This part of the report searches for the biaxial strain in the (001) plane that gives Rh (fcc) a Drude plasma energy of 10.252 eV, within 0.008 eV, based on calculations with r2SCAN in the unnamed code. Only the settings -1.5, -0.75, 0, +0.75 and +1.5 % were available for the runs.

A first run was made at 0 % and gave 10.278 eV.

Because the value is too high and the direction is not yet known, the next run was made at +1.5 %, and it gives 10.175 eV.

Because the target falls between the values at 0 % and +1.5 %, I ran the next calculation at +0.75 %, in between, and obtained 10.258 eV.

That is within the tolerance, so this run concluded the search.